**Screening crystals of space group R3m that contain phosphorus for a given value of volume per atom**

Among 12 crystals of space group R3m that contain phosphorus, the aim is to find a crystal with a volume per atom of 23.740 Å³, within 0.500 Å³. The calculations use rSCAN in VASP 6.6.1 and treat one candidate at a time. The mean atomic mass of each candidate is already known and is listed below.

```
candidate    mean atomic mass (u)
Al3B2As3P2                   38.9
Al3Ga2As3P2                  50.7
Al2AsP                       40.0
In2B3Sb4P                    78.0
In2AsP                       83.9
Al2GaInP4                    45.3
Al3GaAs2P2                   45.3
Ga3In2Sb4P                   95.7
Al3In2As3P2                  59.7
Al3In2Sb4P                   82.9
B2AsP                        31.9
Al3InP4                      40.0
```

For crystals of space group R3m that contain phosphorus, earlier results indicate that the mean atomic mass and the volume per atom tend to rise together: a higher mean atomic mass mostly means a larger volume per atom. The choice of candidates follows this.

The first candidate is Al3GaAs2P2, and its volume per atom comes out as 21.584 Å³.

This is too low, so a crystal with a higher mean atomic mass is next: Al3In2As3P2, whose mean atomic mass is 59.7 u. It gives 23.945 Å³.

This matches the target of 23.740 Å³, so the search stops with this crystal.